Search over biaxial strain in the (0001) plane for a wanted band gap of CaCd2P2 (P-3m1)

It was to be found at which biaxial strain in the (0001) plane the band gap of CaCd2P2 (P-3m1) comes to 0.892 eV, within 0.001 eV. For this, calculations were run with PBEsol in VASP. Calculations are restricted to the settings -1.2, 0, +1.2 and +2.4 %, and no others can be run.

First, a run at +1.2 % was made, giving 0.828 eV. Too low a value was obtained, and one run does not show which way to go. A second run at 0 % gave 0.889 eV. The last step went the right way but not far enough, so -1.2 %, further on, was run next. It gave 0.892 eV. This lies within the tolerance, and the search was stopped after three runs.